For As3H5O10 (P-1), we searched for the share of As replaced by P that brings the volume per atom to 9.39 Å³, allowing a deviation of 0.02 Å³, using r2SCAN+D3(BJ) as implemented in VASP. Runs are available at 0, 33.3, 66.7 and 100 % and at no other settings.

At 33.3 %, the starting point, the result is 9.43 Å³. Since the result is too high and one run alone does not show the direction, a second run followed at 0 %. It yields 9.93 Å³. This was a step in the wrong direction. Going to the other side instead, at 66.7 %, gives 9.38 Å³. This meets the target of 9.39 Å³ within the tolerance, which concludes the search.